Locating the biaxial strain in the (100) plane that sets the mean nearest-neighbour distance of HfPtSe4 (P2/m)

Calculations with rev-vdW-DF2 in CP2K were used to find the biaxial strain in the (100) plane at which HfPtSe4 (P2/m) has a mean nearest-neighbour distance of 2.6085 Å, within 0.0010 Å. The calculations are limited to -3, -1.5, 0, +1.5 and +3 %.

The starting point was +1.5 %, which gave 2.6006 Å. So far the result is too low. It is known that stretching a crystal usually moves its atoms apart. The search therefore moves to +3 %. There the value is 2.6083 Å. This lies within the tolerance of the target value. No further runs are needed.